## Formation energy among crystals that contain selenium

Problem: find one of 10 crystals that contain selenium with a formation energy of −0.6584 eV/atom, allowing 0.0400 eV/atom. Calculations use PET-MAD-S 1.6+D3(BJ) in UPET, one candidate at a time.

Values of volume per atom for the candidates, known from earlier calculations, are given in the table.

| candidate | structure | volume per atom (Å³) |
|---|---|---|
| Zn4SnSe2S3 | R3m | 22.665 |
| Zn2HgTe2Se | Imm2 | 28.211 |
| ZnPbSe2 | R3m | 28.803 |
| InSbTeSe2 | R3m | 27.611 |
| Ga12Te9Se2S | P31m | 28.495 |
| ZrHf3Se7S | Cm | 24.916 |
| W2TeSe3 | P-6m2 | 21.849 |
| Bi2TeSeS | C2/m | 29.631 |
| TiSe5 | Cmcm | 24.193 |
| NaLiSe | P4/nmm | 21.011 |

For crystals that contain selenium, earlier results indicate that the formation energy is mostly higher where the volume per atom is larger. The choice of candidates follows this trend.

The first candidate is Zn4SnSe2S3. Its formation energy comes out as −0.7853 eV/atom. The result falls short of the target. We therefore choose TiSe5, whose volume per atom is larger (24.193 Å³), and obtain −0.6561 eV/atom. This is the required crystal. The search took two runs.